On the pressure needed for a given mean nearest-neighbour distance in PbTiO3 (cubic perovskite)

The question here is the pressure at which PbTiO3 (cubic perovskite) attains a mean nearest-neighbour distance of 2.1186 Å, within 0.0020 Å, and it is answered by calculations with r2SCAN in GPAW. Runs could be performed at 0, 4, 8 and 12 GPa and at no other settings.

Starting at 0 GPa, the value obtained is 2.1329 Å. Here the value was too high, and pressure usually brings the atoms closer together. The next setting chosen on that basis was 8 GPa, giving 2.1060 Å.

Drawing a straight line through the last two results puts the target near 4.3 GPa, so the next run is at 4 GPa, the closest setting available. It gives 2.1189 Å. That result is within the tolerance, and no further runs were needed.